Which of 10 crystals of space group P4/mmm has a density of 8.2 g/cm³, within 0.5 g/cm³? The density is calculated with vdW-DF-cx in SIESTA 5.4.2, one candidate at a time.

The following table lists the mean atomic mass of each candidate, which is already known.

<table>
<tr><th>candidate</th><th>mean atomic mass (u)</th></tr>
<tr><td>Ca2TaInO6</td><td>47.19</td></tr>
<tr><td>TaW2Mo</td><td>161.15</td></tr>
<tr><td>Mg2AgAu</td><td>88.36</td></tr>
<tr><td>Cs2NaLaCl6</td><td>64.04</td></tr>
<tr><td>NiSi</td><td>43.39</td></tr>
<tr><td>NbIr</td><td>142.56</td></tr>
<tr><td>ScGaN2</td><td>35.67</td></tr>
<tr><td>YSc5N6</td><td>33.14</td></tr>
<tr><td>Co3Ni</td><td>58.87</td></tr>
<tr><td>Na2BrF</td><td>36.22</td></tr>
</table>

Within crystals of space group P4/mmm, earlier data show that crystals with a higher mean atomic mass mostly also have a higher density. This is used to direct the search.

The search begins with TaW2Mo. Its density is calculated as 16.6 g/cm³.

The result exceeds the target, so the search turns to a lower mean atomic mass. With Mg2AgAu, whose mean atomic mass is 88.36 u, the value is 8.3 g/cm³.

This crystal is the one sought, and the search ends here.